Which of the 14 crystals of space group Pm has a volume per atom of 11.9 Å³, give or take 0.5 Å³? I checked one candidate at a time with LDA calculations in SIESTA.

The mean atomic mass was already known for every candidate, as listed below.

```
candidate	mean atomic mass (u)
Co2Pd2Si3Ge	60.9
VMnBi2Br2	113.9
Mg2ZnCdS2O2	40.3
Ni3PdGe4	71.6
Pd4Si3Ge	72.8
ReW2MoSe8	106.8
Hf3IrSi4	105.0
Ga8Te3Se3S2	77.6
TaVO5	44.6
HfTi3Si2Ge2	65.4
TaPtSeS3	91.9
In4Te2SeS	103.2
Ti3TaSi3Ge	60.2
PdPt2RuSi4	88.7
```

The guide here was a trend from earlier results for crystals of space group Pm, in which a higher mean atomic mass mostly comes with a larger volume per atom. HfTi3Si2Ge2 came first and gave 15.4 Å³. Since the result was too high, I moved to a crystal with a lower mean atomic mass, TaVO5 (44.6 u), and got 11.7 Å³. That matches the target of 11.9 Å³, so the search among the crystals ended here after two runs.